The candidates are 11 crystals of space group P4/mmm. The goal is a density of 6.443 g/cm³, within 0.300 g/cm³. We calculate the density of one candidate after another, with MACE-MPA-0 in MACE.

Known values of the mean atomic mass for all candidates:

| candidate | mean atomic mass (u) |
|---|---|
| GdYN2 | 68.54 |
| Ca2CuBiO4 | 52.08 |
| Li4SeS | 23.13 |
| ZrGeN2 | 47.97 |
| MgScNO | 24.82 |
| Ti3SnPb2O9 | 54.71 |
| Hf2NiRu | 129.19 |
| Fe9NiPd2 | 64.51 |
| Fe6AuPt | 90.89 |
| NbAl5Co4 | 46.35 |
| Cu5Ag | 70.93 |

Earlier results for crystals of space group P4/mmm show that a higher mean atomic mass mostly goes with a higher density. We use this to choose.

1. Start with Cu5Ag. The result is 9.007 g/cm³.
2. Above the target. The next candidate, NbAl5Co4, has a lower mean atomic mass of 46.35 u. It gives 6.130 g/cm³.
3. Draw a straight line through the last two results. It meets the target at a mean atomic mass of about 49.02 u. So we try ZrGeN2, whose mean atomic mass is 47.97 u. It gives 6.495 g/cm³.

This is the crystal we were looking for.